This entry determines, by calculations with PET-OMAD-S in UPET, the biaxial strain in the (110) plane that brings the density of LuNi2B2C (I4/mmm) to 8.350 g/cm³ within 0.020 g/cm³. Results can be obtained at 0, +1.2, +2.4 and +3.6 % and at no other setting.

A first run at 0 % gives 8.781 g/cm³. Given that stretching a crystal usually lowers its density, a value that is too high points towards +1.2 %. The run at that setting gives 8.634 g/cm³. A straight line through the last two runs reaches the target at about +3.5 %. The nearest available setting, +3.6 %, gives 8.336 g/cm³. The result meets the target within the tolerance, and the search stops here, after three runs.